## Electron affinity across sheets that contain tellurium: looking for a match to the target

Among 9 sheets that contain tellurium, the task is to find one with an electron affinity of 3.6 eV, within 0.1 eV. Candidates were run with HSE06 in VASP, one by one. The crystal structures were relaxed beforehand with r2SCAN+rVV10, a different method from the one used for the values here. For reference, here is the band gap of every candidate, taken from previous calculations.

| candidate | form | band gap (eV) |
|---|---|---|
| PbSb2Te4 | 2 layers | 0.755 |
| SnSb2Te4 | 2 layers | 0.650 |
| Ge2TeSe | single layer | 1.266 |
| Bi4Sb2Te8S | single layer | 1.139 |
| GeBi2Te4 | 2 layers | 1.098 |
| SnBiSbTe4 | 2 layers | 0.726 |
| Ge4TeSe3 | single layer | 1.594 |
| PbBi2Te4 | 2 layers | 1.080 |
| WTe2 | 2 layers | 1.410 |

The choice is guided by earlier results for sheets that contain tellurium. In these, crystals with a larger band gap mostly have a smaller electron affinity.

Starting with GeBi2Te4, the calculated electron affinity is 4.1 eV.

That is too high, so a crystal with a larger band gap comes next: WTe2, with a band gap of 1.410 eV. It gives 3.6 eV.

So this is the crystal we were after, and no further candidates need checking.